# Share of Te replaced by Se required for a target lattice parameter a in TaMoTe4 (single layer)

At which share of Te replaced by Se does the lattice parameter a of TaMoTe4 (single layer) come to 3.526 Å, to within 0.020 Å? Calculations with PET-OMAD-S in UPET 0.3.1 are used to find out. Calculations are available only at the following settings: 0, 25, 50, 75 and 100 %.

Run 1 at 75 % gives 3.403 Å. The value is too low, and the direction of change is not yet known, so a second run is made at 50 %, giving 3.439 Å. The target has not yet been reached in this direction, and 0 % is tried next. The result is 3.574 Å. A straight line through the last two runs reaches the target at about 18 %. The nearest available setting is 25 %, which gives 3.492 Å. No setting satisfies the tolerance. The neighbouring settings 0 % and 25 % bracket the target of 3.526 Å, and of these 25 % comes closest, with 3.492 Å. Interpolating linearly between them places 3.526 Å at about 15 %.

The following table lists all runs in chronological order.

```
share replaced (%)  a (Å)
75                  3.403
50                  3.439
0                   3.574
25                  3.492
```